## Adjustment of strain along [010] under uniaxial stress to obtain a prescribed mean nearest-neighbour distance for CoWP (Pnma)

This section describes a search for the strain along [010] under uniaxial stress that brings the mean nearest-neighbour distance of CoWP (Pnma) to 2.2332 Å, with a tolerance of 0.0006 Å. All runs use r2SCAN in VASP 6.6.1. No setting other than -1, -0.5, 0, +0.5 and +1 % can be used in a run.

At 0 %, a value of 2.2318 Å is obtained in the first run. Because a single run gives no indication of how the setting should be changed to raise the value, a second run is performed at −1 %. The result is 2.2381 Å. The runs at −1 % and 0 % lie on either side of the target, so an intermediate setting of −0.5 % is used. This gives 2.2349 Å. No setting meets the tolerance. The target of 2.2332 Å lies between the results for the neighbouring settings −0.5 % and 0 %, but neither result is close enough. The closest is 0 %, with 2.2318 Å. A straight line between the two results reaches the target at about −0.23 %.